From a set of 11 crystals of the CdI2 type, a crystal with a Fermi velocity of 6.35 ×10⁵ m/s, allowing a deviation of 0.20 ×10⁵ m/s, is to be found. Each candidate is calculated individually in GPAW at the r2SCAN level. These calculations were performed on structures that had already been relaxed at the rev-vdW-DF2 level.

The candidates are listed below together with their mean atomic mass, which is known beforehand.

```
candidate  mean atomic mass (u)
CoTe2                    104.71
WS2                       82.65
FeI2                     103.21
PdTe2                    120.54
PtTe2                    150.09
FeCl2                     42.25
PtSe2                    117.67
MnTe2                    103.38
NiTe2                    104.63
ReTe2                    147.14
FeBr2                     71.88
```

Among crystals of the CdI2 type, earlier results show that the Fermi velocity is mostly higher where the mean atomic mass is higher. The candidates are chosen with this in mind. A first calculation is made for PdTe2, yielding 7.02 ×10⁵ m/s. A lower mean atomic mass is sought in the next candidate because the last result lies above the target. This leads to CoTe2, with 104.71 u, which gives 6.18 ×10⁵ m/s. The search ends here, since this crystal reaches the target of 6.35 ×10⁵ m/s within the tolerance after two runs.